We want the thickness of a film with (100) faces at which the mean nearest-neighbour distance of Mg4NiO5 (C2/m) reaches 2.006 Å, within 0.006 Å, and we find it with r2SCAN calculations in the unnamed code. Here the calculations cover 4.3, 8.6, 12.8 and 17.1 Å and no other settings.

At 17.1 Å, our first calculation gives 2.026 Å. Starting at an end of the range, we get a value that is too high. That leaves one direction to search in. 8.6 Å comes next and gives 1.974 Å. With the target trapped between 8.6 Å and 17.1 Å, we run 12.8 Å next, which gives 2.006 Å. This one lands close enough to 2.006 Å, inside the tolerance, and the search ends.